# Matching a target bulk modulus among crystals of space group I4/mmm

To identify which of 11 crystals of space group I4/mmm has a bulk modulus of 87.43 GPa within 4.00 GPa, we calculate the candidates one at a time with MACE-MPA-0+D3(BJ) in MACE. Earlier calculations provide the formation energy for every candidate, as the following table shows.

| candidate | formation energy (eV/atom) |
|---|---|
| Mg4ZnO5 | -2.675 |
| Ba3Lu2O6 | -3.263 |
| Ba3Pb2O7 | -2.098 |
| Cs2Pb2Br5Cl | -1.583 |
| Sr4Sb2O | -1.683 |
| Mg3Zn2Se5 | -0.980 |
| La2ZnO4 | -2.989 |
| Ba5CaSb2N2 | -0.881 |
| Ba4HfSnPb2O12 | -2.483 |
| Li2PdH4 | -0.383 |
| YBiSbBrO4 | -2.276 |

In earlier results for crystals of space group I4/mmm, the bulk modulus is mostly lower where the formation energy is higher. This guides which candidate we examine next. For La2ZnO4, the first candidate, we obtain a bulk modulus of 145.05 GPa. The value exceeds the target, and we choose Sr4Sb2O, whose formation energy is higher at -1.683 eV/atom. It gives 44.40 GPa. A linear estimate from the last two points suggests a formation energy near -2.241 eV/atom. The closest remaining candidate is YBiSbBrO4, at -2.276 eV/atom, giving 89.74 GPa. This crystal therefore matches the target of 87.43 GPa, and the search stops after three runs.